You want to know what pressure brings the volume per atom of PtSiSnC (R3m) to 14.85 Å³, give or take 0.06 Å³. I find out with r2SCAN+rVV10 in VASP. I can run the calculations at 0, 4, 8 and 16 GPa and at no other settings.

The first run, at 16 GPa, gives 13.95 Å³. At this point the result is too low, and pressure lowers the volume per atom. That points to 8 GPa, and the run there gives 14.49 Å³. Drawing a straight line through the last two results, I expect the target near 2.7 GPa. I run the nearest available setting, 4 GPa, and get 14.81 Å³. This lies within the tolerance, so I stop the search.